### Finding the biaxial strain in the (001) plane that gives SrBiO3 (P2_1/c) a set density

Find, with r2SCAN in VASP, the biaxial strain in the (001) plane that gives SrBiO3 (P2_1/c) a density of 7.205 g/cm³ within 0.020 g/cm³. Only the settings 0, +1.5, +3 and +4.5 % are available for runs.

The run at 0 % comes out at 7.355 g/cm³.

The value is too high. Since stretching a crystal usually lowers its density, the next setting is +1.5 %, which gives 7.216 g/cm³. This is within the tolerance of the target, so the search ends.